This memo tracks a search over 13 crystals of three elements. Target band gap: 6.7 eV, within 0.2 eV. Runs use HSE06 in VASP, one crystal at a time. Structures were not relaxed in these runs. They had been relaxed earlier with PBE.

The mean atomic mass of each candidate is already known:

```
candidate	structure	mean atomic mass (u)
Ca2TeSe	R-3m	71.7
TaVO5	Pm	44.6
MgSiO3	R3c	20.1
HfPbO3	R3m	86.7
PbCO3	R3m	53.4
HfTiSe4	Pc	90.4
PtPb3S8	R-3m	89.4
Li2SnPb	Heusler	84.9
Pb5Te4S	I4/mmm	157.8
RbTaO3	cubic perovskite	62.9
K3GaTe3	P2_1/c	81.4
Si4GeC5	Cm	24.5
Al4B3P7	Cm	25.5
```

The choice follows a trend seen in earlier results. For crystals of three elements, those with a higher mean atomic mass mostly have a smaller band gap.

Start: Ca2TeSe, with a band gap of 2.4 eV. The result is below target. We move to a lower mean atomic mass and pick MgSiO3 (20.1 u). Result: 6.8 eV. This crystal fits the target 6.7 eV. The search ends here, after two runs.